At which share of As replaced by Te does BAs (zinc blende) attain a lattice parameter a of 4.818 Å, within a tolerance of 0.003 Å? Calculations with r2SCAN in VASP are used to answer this. The set of admissible settings is restricted to 0, 3.7, 6.25 and 12.5 %.

A first calculation is carried out at 3.7 %. It gives 4.805 Å. The result lies below the target. To establish which way the value moves, a further run is made at 0 %. It yields 4.787 Å. Fitting a straight line to the two most recent runs gives an estimate of about 6.4 %. The nearest setting that can be used is 6.25 %, where the result is 4.817 Å. As this lies within the tolerance, the search terminates here.